Among 13 crystals that contain sulfur, I looked for one with a minimum direct gap of 1.88 eV to within 0.05 eV. The calculations were done with G0W0@PBEsol in VASP, one candidate at a time. Before these calculations, the structures had been relaxed with r2SCAN.

For every candidate the mean atomic mass is already available, as shown in the following table.

| candidate | structure | mean atomic mass (u) |
|---|---|---|
| BeCu2SiSeS3 | Cm | 42.42 |
| GaInSeS | Pmn2_1 | 73.89 |
| MgHgS2 | R3m | 72.25 |
| BaTiSO2 | P4/mmm | 49.85 |
| GaCdS2Cl | P2/m | 56.34 |
| CaCu2SiSeS3 | Cm | 46.30 |
| TlBiS2 | R-3m | 119.37 |
| CsInS2 | I4/mcm | 77.96 |
| YAgTeS | Pmm2 | 89.11 |
| NaAuH2S2 | Pm | 47.68 |
| Be2InCuS4 | I-42m | 40.58 |
| InTlS2 | R-3m | 95.83 |
| CdS | zinc blende | 72.23 |

In earlier results for crystals that contain sulfur, the ones with a higher mean atomic mass were mostly the ones whose minimum direct gap was smaller, and that guided the order of the search.

The first calculation, for MgHgS2, gave 1.46 eV. The result lies below the target. The next candidate was GaCdS2Cl, with a lower mean atomic mass of 56.34 u, and it gave 1.67 eV. The value is too low, so the next choice was BaTiSO2, whose mean atomic mass is lower at 49.85 u. It came out at 1.85 eV. That matches the target of 1.88 eV within the tolerance, so this is the crystal I was looking for. It took three runs to find it.